**Selecting by density among crystals that contain selenium**

My question here is which of 14 crystals that contain selenium reaches a density of 6.136 g/cm³, with a tolerance of 0.200 g/cm³. I answered it by calculating candidates one after another with SevenNet-0+D3(BJ) in SevenNet.

For each candidate the mean atomic mass is already known. It is listed in the following table.

| candidate | structure | mean atomic mass (u) |
|---|---|---|
| GaIn3Se2S2 | Pm | 80 |
| Zn2CdHgTe2Se2 | Cmm2 | 107 |
| Bi3SbTe4Se2 | Cm | 142 |
| Al4TeSeS2 | R3m | 47 |
| Bi2Se3 | R3m | 131 |
| GaIn3Se4 | Cm | 91 |
| ZnIn2Se4 | I-4 | 87 |
| HgCdSe2 | P3m1 | 118 |
| Sb4SeS3I4 | Pm | 97 |
| AlSe | C2/m | 53 |
| Sb2Se3 | Pnnm | 96 |
| Ga6In2Te3Se5 | P3m1 | 89 |
| In2Sb2Te5Se | R3m | 119 |
| ZnSe | P6_3mc | 72 |

Earlier results for crystals that contain selenium show that those with a higher mean atomic mass mostly have a higher density. I use this to guide the choice of the next candidate. The first candidate is AlSe, with a density of 3.520 g/cm³. The result is below the target. Moving to a higher mean atomic mass, I took Zn2CdHgTe2Se2, at 107 u, which gives 6.228 g/cm³. This crystal is the one sought, and two runs were enough to find it.